For Cd (hcp), the density depends on the biaxial strain in the (10-10) plane. Runs with r2SCAN in the unnamed code are used to find where it equals 8.665 g/cm³, within 0.020 g/cm³. Only the settings -1.5, -0.75, 0, +0.75 and +1.5 % can be computed.

Starting at -1.5 %, we obtain 8.761 g/cm³. The value so far is too high. It is known that stretching a crystal usually lowers its density. The next setting is therefore -0.75 %, on the side this points to. It gives 8.668 g/cm³. This meets the target of 8.665 g/cm³ within the tolerance. The search stops after two runs.